## Search over strain along [1-100] under uniaxial stress for a chosen mean nearest-neighbour distance of TaW2MoN4 (P3m1)

I want the strain along [1-100] under uniaxial stress that brings the mean nearest-neighbour distance of TaW2MoN4 (P3m1) to 2.1699 Å, within 0.0010 Å, and I find it through SevenNet-l3i5 calculations in SevenNet. Runs are possible at -3.6, -2.4, -1.2 and 0 %, and at no settings outside this list.

My first run is at 0 % and gives 2.1820 Å.

The value so far is too high. Since stretching a crystal usually moves its atoms apart, I moved to -2.4 %, which gave 2.1694 Å.

That is within the tolerance, so the search stops here.